Which of 12 crystals of space group P-3m1 that contain selenium has a formation energy of -0.31 eV/atom, within 0.05 eV/atom? Candidates are calculated one at a time, using LDA in CP2K. The mean atomic mass of all candidates is already at hand:

| candidate | mean atomic mass (u) |
|---|---|
| ZrSeS | 67 |
| In2SeS | 85 |
| Zr4SeC2S | 62 |
| BiSe | 144 |
| Cd5PbSe6 | 104 |
| Al2SeS | 41 |
| Ga2SeS | 63 |
| Al2Ge2Se5 | 66 |
| Mg3Se2S | 44 |
| GaInSe2 | 86 |
| Ga2Ge2Se5 | 76 |
| VTeSe | 86 |

Earlier results for crystals of space group P-3m1 that contain selenium show a trend. Those with a higher mean atomic mass mostly have a higher formation energy. This guides the choice.

The search starts with VTeSe. The result is -0.51 eV/atom. This undershoots. The search turns to Cd5PbSe6, whose mean atomic mass is higher at 104 u. The result is -0.46 eV/atom. The result is too low. Next is BiSe, with a higher mean atomic mass (144 u). It gives -0.27 eV/atom. This is the crystal sought. The search ends.